The task is to find the pressure that brings the lattice parameter b of W3MoSe8 (Pmm2) to 12.38 Å, within 0.04 Å. Calculations with SevenNet-l3i5+D3(BJ) in SevenNet answer it. At present the workflow accepts just the settings 0, 1.5, 3 and 6 GPa.

At 0 GPa, the first calculation yields 12.83 Å. The last run leaves the value too high. It is known that pressure usually shortens the lattice parameters. Accordingly, the next run takes 3 GPa, giving 12.39 Å. This lies within the tolerance, and the search closes after two runs.